This section determines the share of Sb replaced by As for which BaMg2Sb2 (P-3m1) attains a lattice parameter b of 4.42 Å, to within 0.01 Å, using LDA calculations in Quantum ESPRESSO. Only the settings 0, 25, 50, 75 and 100 % are available for the runs.

The first calculation, at 0 %, gives 4.71 Å. The search began at one of the two extreme settings, and the value obtained there was too high. This leaves only the settings on a single side as options, and 50 % was run next. It gave 4.56 Å. A straight line through the last two results reaches the target at about 97 %. The nearest available setting is 100 %, which gives 4.42 Å. This is close enough to the target to end the search, which took three runs in total.